# Screening crystals that contain gallium by band gap

Among 13 crystals that contain gallium, I looked for one with a band gap of 1.13 eV, within 0.10 eV. I calculated the band gap with RPBE in VASP 6.6.1, one candidate at a time. The geometries were relaxed with PBEsol in a separate step before I ran these calculations. The mean atomic mass of each candidate was already known. I list it below.

```
candidate      structure  mean atomic mass (u)
AlGaBi2             P3m1                128.67
LuScGa2O6             Cm                 45.54
Ga2In2Sb3As           Cm                101.16
Sc2GaInSiO8           Cm                 33.12
Ga4SiSn3           I-42m                 82.89
GaInTeSe            Ima2                 97.78
Ga2TeS              R-3m                 74.78
Al4Ga4As5P3           Pm                 53.40
GaAlAs2           Pmc2_1                 61.64
GaInO3              C2/m                 46.51
LuGaO3                Cm                 58.54
Y6ScGaN8            C2/m                 47.51
GaAs         zinc blende                 72.32
```

Among crystals that contain gallium, the earlier calculations mostly pair a higher mean atomic mass with a smaller band gap. I applied this rule only to crystals that contain gallium when choosing the next candidate.

I started with Ga2In2Sb3As, whose band gap came out as 0.00 eV. To bring the value up, I turned to a crystal with a lower mean atomic mass. That was GaAs, at 72.32 u, which gave 0.50 eV. The last two results place the target at a mean atomic mass of about 35.98 u on a straight line. Nearest among the remaining crystals is Sc2GaInSiO8 (33.12 u), which gave 3.10 eV. Following a straight line through the last two results leads to a mean atomic mass of about 62.82 u. I ran GaAlAs2, the nearest remaining candidate at 61.64 u, and obtained 1.13 eV. Since this result is within the tolerance, I stopped here. This is the crystal the search was for.